The question here is which of 11 films that contain gallium has an ionisation energy of 5.66 eV, within 0.06 eV. The ionisation energy is calculated with PBE in the unnamed code, one candidate at a time.

The table below lists the mean nearest-neighbour distance of each candidate, taken from earlier calculations.

| candidate | crystal structure | film | mean nearest-neighbour distance (Å) |
|---|---|---|---|
| AlGaIn2Sb4(010) | Cm | 6.8 Å | 2.74 |
| Ga3InP4(11-20) | P3m1 | 4.0 Å | 2.34 |
| GaInSb2(11-20) | R3m | 4.5 Å | 2.70 |
| Al4Ga6Bi5Sb5(11-20) | – | 9 Å, Bi at the surface | 2.70 |
| Al3GaInAs5(11-20) | R3m | 6.2 Å | 2.49 |
| Ga3SbAs2(11-20) | P3m1 | 8.4 Å | 2.51 |
| GaAs(10-10) | wurtzite | 7.0 Å | 2.44 |
| Al2Ga2InSb5(11-20) | R3m | 6.7 Å | 2.70 |
| AlGa4InN6(010) | Cm | 4.9 Å | 1.89 |
| GaAlN2(11-20) | P3m1 | 7.9 Å | 1.87 |
| GaIn4Bi3As2(100) | I-4m2 | 4.6 Å | 2.74 |

We rely on a trend seen in earlier results for films that contain gallium. Those with a larger mean nearest-neighbour distance mostly have a lower ionisation energy.

1. First we calculate Al4Ga6Bi5Sb5(11-20), which gives 4.21 eV.
2. Since the value falls short of the target, GaAlN2(11-20) was taken next because of its smaller mean nearest-neighbour distance of 1.87 Å. The result is 5.68 eV.

The search therefore ends with this crystal.